# A crystal with a specified density of states near the Fermi level from among crystals that contain tantalum

The aim was to identify, among 13 crystals that contain tantalum, a crystal whose density of states near the Fermi level is 0.133 states/eV per atom to within 0.020 states/eV per atom, with each candidate calculated in turn by HSE06 in the unnamed code. All calculations were carried out on structures that had been relaxed beforehand using r2SCAN. The table below gives the known mean atomic mass for all candidates.

```
candidate          mean atomic mass (u)
TaNbN2 (Pmm2)                     75.47
Ta2NbW5 (I4/mmm)                 171.75
TiTaNb2C2 (P3m1)                  73.11
Ta2WMo3 (P4/mmm)                 138.93
TaNbVN3 (P-6)                     61.14
ZrTa3Al2C2 (P3m1)                 89.01
TaSn2 (I4/mcm)                   139.46
Ta2VMo3 (P4/mmm)                 116.78
Ta3WMo2 (P4/mmm)                 153.10
TiTaSi4 (Amm2)                    56.86
ZrTiTaSi6 (P2)                    54.28
ZrTaVN3 (P-6)                     60.86
TaAl3Ag2 (P4mm)                   79.61
```

Since earlier results for crystals that contain tantalum show that a higher mean atomic mass mostly goes with a higher density of states near the Fermi level, the candidates are chosen with this in mind.

1. The search starts with TaSn2, which yields a density of states near the Fermi level of 0.474 states/eV per atom.
2. The value lies above the target, and the next candidate, TaNbVN3, has a lower mean atomic mass of 61.14 u. It yields 0.144 states/eV per atom.

This matches the target of 0.133 states/eV per atom within the tolerance, so this crystal is the one in question.